For ZnCdCl4 (single layer), we vary the biaxial strain in its plane and calculate the minimum direct gap with HSE06 in VASP until it meets 5.504 eV, within 0.006 eV. The crystal structures come from a prior relaxation with PBE. The available runs cover 0, +0.5, +1 and +2 % and no other settings.

At +1 %, the first calculation yields 5.447 eV. The value lies below the target. A single run gives no direction, so we try +0.5 % next and obtain 5.474 eV. A linear estimate from the last two runs puts the target near −0.06 %. We run at 0 %, the closest available setting, and obtain 5.500 eV. With the result inside the tolerance around the target of 5.504 eV, the search finishes after three runs.